Question: which number of layers gives ZrS2 (CdI2 type) an ionisation energy of 6.601 eV, to within 0.003 eV? Runs with Quantum ESPRESSO at the LDA level settle it. Relaxation of the structures was done earlier with r2SCAN+D3(BJ). Runs are available only at 1, 2, 3 and 5 layers.

A first calculation at 1 layer yields 6.623 eV.

With the first run at an extreme setting and its value too high, the search can only continue to one side. 2 layers gives 6.602 eV. The result is within tolerance, which ends the search after two runs.